This brief looks for the thickness of a film with (10-10) faces at which Co2Rh (CdI2 type) has a density of states near the Fermi level of 1.315 states/eV per atom, to within 0.005 states/eV per atom. The calculations use PBEsol and are run with SIESTA 5.4.2. All geometries had been relaxed with PBE prior to the calculations reported here. For reference, the available settings are 4.5, 6.8, 9 and 11.3 Å, and no others.

The search starts at 4.5 Å, with a result of 1.421 states/eV per atom. A value above the target at the outermost setting leaves settings on one side only. The next, 9 Å, yields 1.328 states/eV per atom. That was a step in the right direction, though too short. At 11.3 Å, further along, the result is 1.316 states/eV per atom. This falls within the tolerance, so the search is complete.